For GaAlAs2 (P-4m2), we want the pressure at which its minimum direct gap equals 2.049 eV within 0.010 eV. Runs with HSE06@PBE in GPAW settle this. The calculations start from structures that had already been relaxed with PBEsol. Calculations were possible only at 0, 1, 2 and 3 GPa.

We start at 0 GPa, which gives 1.826 eV. Because the starting setting was already at the edge of the range, a result that is too low leaves the search with only one direction to move in. Trying 2 GPa next gives 1.997 eV. Going by a straight line through the last two runs, the target lies at about 2.6 GPa. So the next run is at 3 GPa, the nearest possible setting, which gives 2.043 eV. The result is within the tolerance, so the search is complete after three runs in total.